### Picking one of the crystals that contain lead by its volume per atom

The task is to pick out, from 13 crystals that contain lead, a crystal whose volume per atom is 13.83 Å³ within 0.50 Å³. Each candidate is calculated in turn with LDA, using SIESTA. The table below gives the known mean atomic mass of each candidate.

```
candidate     structure  mean atomic mass (u)
Pb2TeS           P4/mmm                143.51
Sn2Pb2Se3S           Pm                115.10
SnPbSe2            R-3m                120.96
Al2PbO4            Ama2                 46.45
TiSnPbC            P3m1                 96.45
SnPb3S4              Pm                108.57
Pb3SO6             Cmcm                 74.97
CuPbSe2          P4/mmm                107.17
SnPb4Te4Se          R3m                153.69
SnPb4Se5         I4/mmm                134.24
BaMnPb2          I4/mmm                151.67
Zn2Hg3Pb3Se8       Cmm2                124.12
LiAu2Sn2Pb          R3m                140.92
```

Earlier results for crystals that contain lead show that those with a higher mean atomic mass mostly have a larger volume per atom, so I used that to guide the choice. The first calculation, for Sn2Pb2Se3S, gave 26.20 Å³. Too high, so the search moved to a lower mean atomic mass. The next candidate, Pb3SO6 with 74.97 u, gave 17.15 Å³. The value is too high, so the next choice was Al2PbO4, whose mean atomic mass is lower at 46.45 u. It came out at 13.64 Å³. Since that is close enough to 13.83 Å³, this crystal is the one the search was meant to find, and the search ends after three runs.